Finding the strain along [100] under uniaxial stress that gives Sc3Al2N5 (C2/m) a chosen mean nearest-neighbour distance

This search looks for the strain along [100] under uniaxial stress at which the mean nearest-neighbour distance of Sc3Al2N5 (C2/m) equals 2.1074 Å, to within 0.0005 Å. All runs are done with PET-OMAD-S in UPET. A run can be set up at -0.75, 0, +0.75 and +1.5 %, but not at any other setting.

Starting at +1.5 %, the calculation gives 2.1164 Å. So far the result is too high. It is known that stretching a crystal usually moves its atoms apart. This points to 0 % as the next setting, which gives 2.1111 Å. A straight line through the last two runs reaches the target at about -1.05 %. The nearest available setting is -0.75 %, which gives 2.1073 Å. This is within the tolerance. The search is complete.

The runs above are gathered in one table, in the order of calculation.

```
strain (%)	mean nearest-neighbour distance (Å)
1.5	2.1164
0	2.1111
-0.75	2.1073
```